This search goes through 10 crystals of space group P4/mmm, one at a time, until one shows a volume per atom of 17.464 Å³ within 0.200 Å³. Method: HSE06 in the unnamed plane-wave code. The table gives the mean atomic mass of each candidate, known in advance.

```
candidate  mean atomic mass (u)
In2Cu                      97.7
TaAu3                     193.0
VAg3                       93.6
V3W                        84.2
NiPt2Sn                   141.9
VCu3                       60.4
Al4GaCo5                   47.2
VAu3                      160.5
Ga2Ru                      80.2
GaAu5P                    155.1
```

Among crystals of space group P4/mmm, a higher mean atomic mass has mostly gone with a larger volume per atom in earlier results, so that guides which candidate to try. Starting with VAu3: 16.934 Å³. Since the value is too low, TaAu3 is tried next for its higher mean atomic mass of 193.0 u. It gives 17.438 Å³. This is the crystal sought, and the search ends.